This search concerns Ca2VN3 (C2/c). We want the pressure at which its lattice parameter b is 10.171 Å, within 0.008 Å. All runs use PBEsol in Quantum ESPRESSO. You can run the calculation at 0, 2, 4 and 6 GPa, but at no other setting.

First we calculate at 2 GPa. This gives 10.266 Å.

So far the result is too high. We use a known fact here: pressure usually shortens the lattice parameters. This points to 6 GPa, which gives 10.171 Å. We are close enough to 10.171 Å now, so we stop. In total we made two runs.